The target is a volume per atom of 10.748 Å³ for Hf2WMoN4 (C2/m), to within 0.010 Å³. Runs with r2SCAN in VASP at different values of the pressure are used to locate it. The calculations are restricted to the following settings: 0, 1.5, 3 and 4.5 GPa.

The initial setting is 0 GPa, and it gives 10.874 Å³. With the value too high, the choice of the next setting follows from the fact that pressure lowers the volume per atom. Accordingly, 1.5 GPa is tried next, and it yields 10.821 Å³.

From a straight line through the latest two values, the target falls at roughly 3.6 GPa. Running the nearest setting, 3 GPa, gives 10.771 Å³. Going further in the same direction, to 4.5 GPa, gives 10.722 Å³. The target of 10.748 Å³ lies between the results for 3 GPa and 4.5 GPa. These are neighbouring settings, and neither is within the tolerance, so the search stops without a match. Of the two, 3 GPa is closer, at 10.771 Å³. Drawing a straight line between the results, the target would be reached at about 3.7 GPa.

The runs are gathered below in the order they were performed.

| pressure (GPa) | volume per atom (Å³) |
|---|---|
| 0 | 10.874 |
| 1.5 | 10.821 |
| 3 | 10.771 |
| 4.5 | 10.722 |